## Screening crystals of space group R3m by volume per atom

We look for a volume per atom of 16.331 Å³, to within 0.500 Å³, among 15 crystals of space group R3m, calculating the candidates one by one with PBE+D3(BJ) in VASP. Each candidate comes with a known mean atomic mass, as listed below.

\begin{tabular}{lr}
\hline
candidate & mean atomic mass (u) \\
\hline
NbSeS & 68.0 \\
Ga2PBr & 62.6 \\
AlSbTe3 & 106.3 \\
NbW3Te4S4 & 106.9 \\
ZrHfN2Cl2 & 61.4 \\
AlAuPBr & 83.7 \\
Ga2SbAs & 84.0 \\
Ca3AsPO8 & 27.2 \\
CuI & 95.2 \\
In2SeS & 85.2 \\
AlAgSeO & 57.5 \\
AlGaSbN & 58.1 \\
InCuNCl & 57.0 \\
InBiTeSe2 & 121.9 \\
Ni2TeS & 69.3 \\
\hline
\end{tabular}

Within crystals of space group R3m, earlier results show the mean atomic masses and volumes per atom mostly rising together, with a higher mean atomic mass usually meaning a larger volume per atom. This is what guides our choice. The first candidate is CuI, and its volume per atom comes out as 26.621 Å³. That is too high, so next comes a crystal with a lower mean atomic mass: InCuNCl, whose mean atomic mass is 57.0 u. It gives 15.430 Å³. Drawing a straight line through the last two points, we expect the target at a mean atomic mass of roughly 60.1 u. ZrHfN2Cl2, with 61.4 u, is nearest among those left. Its result is 17.009 Å³. To bring the result down, we choose AlGaSbN, whose mean atomic mass is lower at 58.1 u. The calculation gives 17.826 Å³. With AlGaSbN, the result went away from the target, contrary to the rule of thumb. Clearly the mean atomic mass is not the whole story, but we continue. To bring the result down, we choose AlAgSeO, whose mean atomic mass is lower at 57.5 u. The calculation gives 16.675 Å³. This crystal meets the target of 16.331 Å³ within the tolerance, which ends the search after five runs.